The task is to find the pressure that brings the minimum direct gap of RbLiMgF4 (P4/mmm) to 5.80 eV within 0.01 eV. I use PBEsol in Quantum ESPRESSO 7.5 for each run. The settings available to me are 0, 2, 4 and 8 GPa, and nothing in between.

Starting at 0 GPa, I get 5.60 eV. Starting from the extreme setting gave a value that is too low, so I move inward to 2 GPa. The result is 5.76 eV.

Since the last step helped but did not reach the target, I go further, to 4 GPa. The result is 5.82 eV. Since 2 GPa and 4 GPa are adjacent settings whose results straddle the target of 5.80 eV, and both fall outside the tolerance, no setting succeeds. I report 4 GPa as the closest, with 5.82 eV, and an interpolated estimate of about 3.3 GPa.